Problem: at which shear strain between [1-100] and [11-20] does the mean nearest-neighbour distance of NbN (WC type) reach 2.217 Å, within 0.001 Å? Calculations with WC in Quantum ESPRESSO answer this. Results can be obtained for 0, +1.2, +2.4 and +3.6 %, and for no other settings.

Starting at 0 %, the result is 2.221 Å. At the outermost setting the value was already too high. The remaining settings therefore all lie on one side, and +2.4 % comes next, giving 2.212 Å. A straight line through the last two runs reaches the target at about +1.1 %. The nearest available setting is +1.2 %, which gives 2.216 Å. Here the result meets the target of 2.217 Å within the tolerance, and the search is finished.